**Strain normal to the plane of GaInTeSe (R3m) as a function of biaxial strain in the (0001) plane**

We want the biaxial strain in the (0001) plane that brings the strain normal to the plane of GaInTeSe (R3m) to -0.825 %. A deviation of up to 0.200 % is accepted. The runs use PBE+D3(BJ), in GPAW. Calculations can be run at -2.4, -1.2, +1.2 and +2.4 %, and at no other setting.

We start at +2.4 %. The result is -1.790 %.

So far the value is too low. Since a crystal that is stretched in a plane usually gets thinner across it, the search moves to +1.2 %. The result is -0.873 %.

This meets the target of -0.825 %. We stop here.